**Minimum direct gap screening across films that contain arsenic**

Question: which of 15 films that contain arsenic has a minimum direct gap of 0.832 eV, within 0.040 eV? Minimum direct gap was calculated one candidate at a time with PBE in VASP.

Each candidate already has a calculated mean nearest-neighbour distance from earlier work. These are the values:

```
candidate             crystal structure    film  mean nearest-neighbour distance (Å)
Al2GaSb2As(100)                    Imm2  10.7 Å                               2.5455
Al3SbAsP(010)                      Imm2   8.2 Å                               2.4536
MgSiAs2(010)                     Pna2_1   8.4 Å                               2.4006
MgSnAs2(110)                      I-42d   8.7 Å                               2.6060
KMgAs(100)                       P4/nmm   6.9 Å                               2.9154
InAs(110)                   zinc blende   6.6 Å                               2.6698
AlGa2AsP2(11-20)                   P3m1   7.9 Å                               2.3738
Al3Ga3Sb3As2P(10-10)               P31m   6.3 Å                               2.4985
Al3As2P(100)                      I-4m2   6.0 Å                               2.4161
B3AsN2(100)                        Imm2   7.1 Å                               1.6275
Ga3As2P(010)                       Imm2  12.0 Å                               2.4131
Al3Ga2AsP4(11-20)                   R3m   7.9 Å                               2.3624
Ga2SbAsP2(100)                     Imm2   3.9 Å                               2.3896
Al4GaAs4P(11-20)                    R3m   4.0 Å                               2.3872
Al5As4P(100)                       Imm2   8.0 Å                               2.4169
```

Earlier results for films that contain arsenic show that those with a larger mean nearest-neighbour distance mostly have a smaller minimum direct gap. That guides the choice here.

Starting with Al2GaSb2As(100), the minimum direct gap comes out as 1.069 eV. That is above target. Next is InAs(110), with a larger mean nearest-neighbour distance of 2.6698 Å. Result: 0.829 eV. That is close enough to 0.832 eV to be within the tolerance, so this crystal is the one sought.